Goal: find the pressure at which the density of Si2GeO6 (C222) reaches 2.989 g/cm³, within 0.040 g/cm³. Calculations with rigid-ion Morse in LAMMPS. Runs are possible only at 0, 5, 10 and 20 GPa.

The first calculation, at 0 GPa, returns 2.786 g/cm³.

Current result: too low. Because pressure raises the density, 10 GPa is the setting to try next. The run gives 2.988 g/cm³. Close enough to the target of 2.989 g/cm³. Search finished.